Which of 9 films with (100) faces has an ionisation energy of 5.004 eV (tolerance 0.090 eV)? Candidates are evaluated sequentially with r2SCAN+SOC in the unnamed code. Crystal structures were relaxed beforehand with r2SCAN.

Earlier calculations give the band gap of each candidate:

| candidate | crystal structure | film | band gap (eV) |
|---|---|---|---|
| Cu2SnTe3(100) | Imm2 | 4.3 Å | 0.5 |
| CuAsS(100) | Pnma | 5.6 Å | 0.5 |
| YAl2N3(100) | P2_1/m | 11.1 Å | 0.2 |
| Cu2SiTe3(100) | Imm2 | 4.2 Å | 0.9 |
| LaHS(100) | P4/nmm | 4.1 Å | 2.9 |
| LaBC(100) | I4mm | 9.9 Å | 0.7 |
| ThSbTe(100) | P4/nmm | 8.8 Å | 0.5 |
| BaZn2P2(100) | I4/mmm | 5.9 Å | 0.3 |
| Y4ScAs5(100) | I4/m | 9.0 Å | 0.2 |

Among films with (100) faces, previous calculations indicate that those with a larger band gap mostly have a higher ionisation energy, which is used to select the next candidate.

The search starts with BaZn2P2(100): 3.848 eV.

The value falls short of the target. Cu2SiTe3(100), whose band gap is larger at 0.9 eV, is calculated next. It gives 4.739 eV.

The result is too low. Next is a crystal with a larger band gap: LaHS(100), with 2.9 eV. It gives 5.582 eV.

Over three runs, the search yields no match. A band gap between 0.9 eV and 2.9 eV is indicated for the sought crystal by the data obtained and by the search rule. Among the untried candidates, none lies within these bounds. Cu2SiTe3(100) gives the closest result, 4.739 eV.